Which of 16 crystals of space group P3m1 that contain nitrogen has a density of 5.0 g/cm³, within 0.1 g/cm³? To answer this, we calculate the density of one candidate after another with PBE in VASP 6.6.1. Each candidate's mean atomic mass is known already, and the table below lists it.

| candidate | mean atomic mass (u) |
|---|---|
| HoMoN2 | 72 |
| Al7BN8 | 19 |
| ZrAl2N3 | 31 |
| CaTi2N2 | 33 |
| ScAl2N3 | 23 |
| TiAl2N3 | 24 |
| Al3N | 24 |
| Zr2AlN3 | 42 |
| AlGa3N2 | 44 |
| LuAl3N4 | 39 |
| Al4AsN3 | 28 |
| AlIn3N2 | 67 |
| AlGa5N6 | 38 |
| ZrNb2N3 | 53 |
| HfAl2N3 | 46 |
| ScAl7N8 | 22 |

Since earlier results for crystals of space group P3m1 that contain nitrogen show that a higher mean atomic mass mostly accompanies a higher density, we let the mean atomic mass guide the choice. For AlGa3N2, the first candidate, the density is found to be 5.2 g/cm³. The result exceeds the target. We therefore turn to Zr2AlN3, whose mean atomic mass is lower at 42 u, and obtain 5.0 g/cm³. This meets the requirement, and the search is complete after two runs.